Finding the strain along [100] under uniaxial stress that gives Ir3RuO8 (Immm) the wanted volume per atom

This search looks for the strain along [100] under uniaxial stress at which the volume per atom of Ir3RuO8 (Immm) equals 10.671 Å³, with a tolerance of 0.006 Å³. The calculations are done with r2SCAN in the unnamed plane-wave code. Results can be obtained at 0, +1, +2 and +3 %, but not at intermediate settings.

The search begins at 0 %, which gives 10.556 Å³. So far the result is too low. It is known that stretching a crystal usually gives it more volume. The search therefore moves to +1 %, which gives 10.591 Å³. The last two runs, joined by a straight line, meet the target near +3.3 %. Of the available settings, +3 % is closest. It gives 10.672 Å³. With the target at 10.671 Å³, the result falls within the tolerance. The search therefore stops.